# Finding a crystal of the required formation energy among crystals that contain aluminium

This search goes through 14 crystals that contain aluminium one at a time, calculating the formation energy with r2SCAN in VASP 6.6.1, until one reaches -0.69 eV/atom within 0.06 eV/atom. From earlier work, the mean nearest-neighbour distance of each candidate is as follows.

```
candidate,mean nearest-neighbour distance (Å)
Sc2AlGaO6 (P-6m2),1.94
AlInSe3 (Cm),2.52
Al5In3Sb3As2P3 (Pm),2.49
AlIn4As3N2 (Cm),2.29
Al2In3P5 (R3m),2.45
TiAlN2 (P4/nmm),2.02
Al6As3PN2 (P31m),2.12
AlN (R3m),1.89
AlGaSbP (P3m1),2.45
AlGaAsP (P3m1),2.39
Al2Ga3InSb6 (P3m1),2.68
TiTaAl5Co (P4/mmm),2.67
Al6AsP5 (Cm),2.37
Al2SbAs (R3m),2.52
```

The choice is steered by earlier results for crystals that contain aluminium, in which mean nearest-neighbour distance and formation energy mostly rise together, a larger mean nearest-neighbour distance going with a higher formation energy.

The calculation for AlGaSbP, the first candidate, gives -0.30 eV/atom. That is too high, so a crystal with a smaller mean nearest-neighbour distance is next: Al6AsP5, whose mean nearest-neighbour distance is 2.37 Å. It gives -0.73 eV/atom. That is the one. Two runs in all.